Matching a required substitution energy within a set of gold-doped crystals

Among 12 gold-doped crystals, a crystal with a substitution energy of 4.512 eV (tolerance 0.200 eV) was sought. Each candidate was calculated in turn with HSE06 in the unnamed plane-wave code. Earlier calculations had given the following values of change in volume per atom for the candidates.

\begin{tabular}{lrrr}
\hline
candidate & crystal structure & defect & change in volume (\%) \\
\hline
InPd3 & I4/mmm & Au-doped, cell of 32 atoms & 0.6 \\
CdSiP2 & I-42d & Au-doped, cell of 40 atoms & -0.9 \\
CuPd & CsCl type & Au-doped, cell of 32 atoms & 0.4 \\
AlRu & CsCl type & Au-doped, cell of 32 atoms & 1.1 \\
MoP2 & Cmc2\_1 & Au-doped, cell of 36 atoms & 1.7 \\
CdCuAgSiTe4 & I-4 & Au-doped, cell of 40 atoms & -1.0 \\
CuSn & NiAs type & Au-doped, cell of 32 atoms & 1.4 \\
AlIr & CsCl type & Au-doped, cell of 32 atoms & 1.3 \\
Pd2Si & P-62m & Au-doped, cell of 27 atoms & 0.8 \\
ZnAg2SiO4 & Pc & Au-doped, cell of 32 atoms & 1.9 \\
Ti & hcp & Au-doped, cell of 36 atoms & -0.2 \\
ZnCdSi2P4 & I-4 & Au-doped, cell of 40 atoms & -0.8 \\
\hline
\end{tabular}

Earlier results for gold-doped crystals showed that those with a larger change in volume per atom mostly had a higher substitution energy. This trend was used to choose the next candidate. The first candidate was Au-doped CuPd, with a substitution energy of −0.077 eV. Since the value fell short of the target, Au-doped ZnAg2SiO4 was chosen for its larger change in volume per atom of 1.9 %. The result was 4.829 eV. By linear estimate, the target corresponded to a change in volume per atom of about 1.8 %. Au-doped MoP2 was the closest remaining match at 1.7 % and gave 4.479 eV. This crystal satisfied the criterion, and the search was closed.